**Screening crystals that contain germanium for a chosen density**

The target is a density of 10.3 g/cm³, within 0.3 g/cm³. The candidates are 9 crystals that contain germanium. Each is calculated in turn with PBEsol in the unnamed code. The mean atomic mass is known for all candidates. The table gives it.

```
candidate          structure  mean atomic mass (u)
SiGe5P8                   Cc                  45.6
Ge3Sn3P7N                P-6                  57.5
HfMn3Fe3Si4Ge2            P1                  59.1
Mg2Ge                 I4/mcm                  40.4
Mn3Cd2Re3Ge4            Cmmm                 103.2
Y4Pt4Ge3Sn             P-43m                 122.7
ZnCu2GeTeSe3              P1                  78.7
WMoSiGe                 Pmm2                  95.1
PtSiGe          half-Heusler                  98.6
```

The choice rests on earlier results for crystals that contain germanium. There, a higher mean atomic mass mostly comes with a higher density.

1. Mg2Ge is calculated first. Its density is 3.3 g/cm³.
2. Too low. The next candidate needs a higher mean atomic mass. We take PtSiGe, at 98.6 u. The result is 9.8 g/cm³.
3. A straight line through the last two results puts the target at a mean atomic mass of about 103.1 u. Among those left, Mn3Cd2Re3Ge4 comes nearest, at 103.2 u. It gives 10.2 g/cm³.

This matches the target of 10.3 g/cm³. The crystal sought is found after three runs.